This section asks which biaxial strain in the (10-10) plane gives AlCu (R-3m) a volume per atom of 13.734 Å³, within 0.020 Å³, and answers it with PET-MAD-S 1.6 calculations in UPET. Calculations can be done at 0, +0.8, +1.6 and +2.4 % and at no other setting.

At 0 %, the first run gives 13.373 Å³. It is known that stretching a crystal usually gives it more volume. With the current value too low, the search continues at +1.6 %, which yields 13.611 Å³. By a linear estimate from the last two runs, the target lies at about +2.43 %. The next run is at +2.4 %, the nearest available setting, and gives 13.738 Å³. With this value the target of 13.734 Å³ is met, and no further run is needed.